Find the strain along [100] under uniaxial stress for which the density of AlGa2Sb3 (Imm2) equals 5.117 g/cm³, within 0.005 g/cm³. The calculations use PBEsol and run in VASP. The runs can be done at -3, -2, -1 and 0 %. No other settings are possible.

The first setting is -1 %. The value there is 5.133 g/cm³.

The value so far is too high. We know that stretching a crystal usually lowers its density. So the next setting is 0 %, on the side this points to. It gives 5.106 g/cm³.

The settings -1 % and 0 % are neighbours. The target 5.117 g/cm³ lies between their results, but neither result is within the tolerance. The closest is 0 %, with 5.106 g/cm³. A straight line between the two results reaches the target at about -0.4 %.